Finding a given longitudinal speed of sound among crystals that contain yttrium

Candidates: 9 crystals that contain yttrium. Target longitudinal speed of sound 6.5 km/s ± 0.1 km/s. One calculation per candidate, SevenNet-l3i5, SevenNet 0.13.0.

From earlier calculations, mean nearest-neighbour distance is already available for each candidate:

| candidate | structure | mean nearest-neighbour distance (Å) |
|---|---|---|
| YAsO4 | I4_1/amd | 1.8219 |
| BaYO3 | Imma | 2.3502 |
| Y2InCu | P4/mmm | 3.1688 |
| Y3Sb2As | Immm | 3.0027 |
| YAlO3 | P3m1 | 1.9717 |
| Y2ZrHfO7 | Imma | 2.1381 |
| LuYV2O8 | I-4 | 1.8547 |
| CeYCu4Si2Ge2 | P4mm | 2.5330 |
| YScIn2N4 | P1 | 2.2973 |

Guide for the search: in earlier results for crystals that contain yttrium, longitudinal speed of sound mostly falls as mean nearest-neighbour distance rises, a larger mean nearest-neighbour distance going with a lower longitudinal speed of sound.

The first candidate, Y2InCu, gives 4.0 km/s. This is too low, so the next candidate has a smaller mean nearest-neighbour distance: YAlO3, with 1.9717 Å. It gives 5.7 km/s. To bring the result up, YAsO4 is calculated next, with a smaller mean nearest-neighbour distance of 1.8219 Å. It gives 6.5 km/s. That meets the target of 6.5 km/s, so this crystal is the one looked for. Stopped after three runs.